The target is a band gap of 0.246 eV for LiBC (P6_3/mmc), with a tolerance of 0.050 eV. Runs with PBEsol in SIESTA 5.4.2 are made at different values of the thickness of a film with (11-20) faces until it is met. All calculations start from structures that had been relaxed with PBE. The accessible settings are limited to 4.1, 5.5, 6.9 and 8.2 Å.

A first run at 6.9 Å gives 1.031 eV. The result lies above the target. A single run gives no direction, so the next run is at 8.2 Å. This yields 1.161 eV. The direction of the last step was wrong. The search turns to 5.5 Å, which yields 0.756 eV. The last change brought the value closer without reaching the target. A further step to 4.1 Å gives 0.218 eV. At 4.1 Å, the value of 0.218 eV lies close enough to 0.246 eV. The search is complete after four runs.